We look for the biaxial strain in its plane that brings the electron affinity of ZrHf2S6 (single layer) to 4.913 eV, allowing a deviation of 0.010 eV. Each run uses HSE06@PBE in GPAW. Before these calculations, the structures had been relaxed with PBEsol. The available settings are -2, -1, 0, +1 and +2 %, and no other values can be run.

The first run, at 0 %, gives 4.790 eV. The value lies below the target, but from one run we cannot tell which way to move. A run at -2 % gives 4.913 eV. The search is therefore complete after two runs, with the result within the tolerance.